For ZnSiAs2 (I-42d), we look for the share of As replaced by Sb that brings the lattice parameter c to 12.05 Å, allowing a tolerance of 0.05 Å. Each run is a PBEsol calculation in CP2K. For this question, results are available only for 0, 25, 50, 75 and 100 %.

Our starting point is 0 %. There the result is 11.01 Å. Since the first run sat at an extreme setting and gave too low a value, only one direction is left to search. The next run used 50 %. It gave 11.54 Å. By a linear estimate through the last two runs, the target lies near 98 %. The run at 100 %, the nearest available setting, gives 12.03 Å. This value is close enough to the target, so the search is finished.